We want to find the biaxial strain in the (010) plane at which La4FeCuO8 (Cmmm) has a mean nearest-neighbour distance of 2.1748 Å, allowing 0.0020 Å either way. Each run is a calculation with PBEsol in VASP. Runs are available at -1.6, -0.8, 0, +0.8 and +1.6 % and at no other settings.

Our starting point is -0.8 %, which gives 2.1574 Å. The result is too low, and stretching a crystal usually moves its atoms apart. Following that, we choose +0.8 % for the next run and obtain 2.1747 Å. That is within the tolerance, and no further runs are needed.